Finding the biaxial strain in the (100) plane that gives TiSi2O6 (C2) a chosen band gap

We want to know at which biaxial strain in the (100) plane the band gap of TiSi2O6 (C2) comes to 6.133 eV, allowing a deviation of 0.004 eV. Calculations with HSE06+D3(BJ)-ATM in the unnamed code give the answer. Note the two steps: the structures were relaxed with PBEsol, and the properties were calculated afterwards with a different method. Keep in mind that the settings are fixed in advance. Only -1, 0, +1 and +2 % can be used.

We start at 0 %. This gives 6.104 eV. The value is below the target. With only one run, the direction is not yet known, so we try -1 % next, which gives 6.131 eV. That is close enough to 6.133 eV, and no further runs are needed.